We sought the strain along [110] under uniaxial stress at which the band gap of MgSiP2 (I-42d) reaches 1.697 eV, within 0.008 eV, using BLYP calculations in VASP. No setting other than -2, -1, 0, +1 and +2 % is accessible to the calculations.

The starting point was +2 %, which gave 1.651 eV. The search began at an extreme setting. That run gave a value below the target. All remaining candidates therefore lie on one side. The next run, at +1 %, gives 1.698 eV. This meets the tolerance. In total, the search required two runs. Between the runs, the value of 1.697 eV would be reached at roughly +1.02 %.